# Band gap of MgO (R-3m) as a function of biaxial strain in the (0001) plane

The question is at which biaxial strain in the (0001) plane the band gap of MgO (R-3m) comes to 4.79 eV to within 0.02 eV. It is answered by calculations with rSCAN in VASP. Structural relaxation preceded these calculations and was done with PBEsol. The protocol allows calculations at 0, +0.5, +1 and +1.5 % and at no intermediate or further settings.

Run 1, at 0 %, gives 4.90 eV. The first run used an end setting of the range and its result was too high, so only settings on one side remain. The next is +0.5 %, which gives 4.78 eV. This meets the target of 4.79 eV within the tolerance, and the search stops here.